## Search for the strain along [11-20] under uniaxial stress that gives BiSbTe3 (R3m) the wanted density

At which strain along [11-20] under uniaxial stress does the density of BiSbTe3 (R3m) reach 7.320 g/cm³, within 0.006 g/cm³? This was determined with PBE+D3(BJ) calculations in CP2K. Only the settings -4.5, -3, -1.5 and 0 % were accessible in the calculations.

Starting at 0 %, the calculation yields 7.191 g/cm³. So far the result is too low, and stretching a crystal usually lowers its density. The search therefore moves to −3 %, where the value is 7.272 g/cm³. The linear estimate based on the last two runs is about −4.8 %. Running at the nearest available setting, −4.5 %, yields 7.318 g/cm³. With this value inside the tolerance, the search is complete.